## A screen of crystals that contain lead by effective electron mass

We look for a crystal with an effective electron mass of 0.526 mₑ, allowing 0.010 mₑ, among 11 crystals that contain lead. One candidate at a time is calculated with rev-vdW-DF2 in CP2K 2026.2. Previous calculations provide the minimum direct gap of each candidate. They are listed in the table below.

| candidate | structure | minimum direct gap (eV) |
|---|---|---|
| Pb8Te4SeS3 | R-3m | 0.53 |
| Mg3PbSe4 | P-43m | 1.72 |
| CdPbS2 | P-4m2 | 1.27 |
| K2Pb2SbP | P3m1 | 0.42 |
| Cd2Pb2SeS3 | P3m1 | 1.54 |
| Ag2PbSbI | P3m1 | 0.75 |
| Pb2Bi2Se5 | P-3m1 | 0.33 |
| PbH3F | Pnma | 4.17 |
| HgPb4Te4Se | R3m | 0.75 |
| HfPbSO2 | P4/mmm | 1.54 |
| HfPbO3 | cubic perovskite | 2.46 |

For crystals that contain lead, previous results suggest a simple guide: where the minimum direct gap is larger, the effective electron mass is mostly larger as well. The candidates are picked with this in mind.

The first calculation, for CdPbS2, gives an effective electron mass of 0.356 mₑ. Because this is too low, we try HfPbO3, which has a larger minimum direct gap (2.46 eV), and obtain 0.270 mₑ. Contrary to the rule of thumb, HfPbO3 takes the value further from the target. Clearly the minimum direct gap is not the only factor, and we go on. Since the result lies below the target, we turn to a crystal with a larger minimum direct gap. This is PbH3F, at 4.17 eV, and it gives 0.528 mₑ. With this result the search is complete, and this is the crystal that was looked for.